**Lattice parameter b of Cd4TeSe2S (Pmm2) against share of Cd replaced by Zn, aiming for a target value**

This search looks for the share of Cd replaced by Zn giving Cd4TeSe2S (Pmm2) a lattice parameter b of 8.21 Å, with a tolerance of 0.03 Å. Each run is an r2SCAN calculation in VASP. Only 0, 25, 50, 75 and 100 % are on offer as run settings.

First run at 100 %: 8.09 Å.

As the opening run used the end-most setting and the result was too low, the search can only go one way from here. 50 % gave 8.37 Å.

The last two runs, joined by a straight line, point to roughly 79 %. Running at 75 %, the nearest available, gives 8.21 Å.

This meets the target of 8.21 Å to within the tolerance, and the search ends.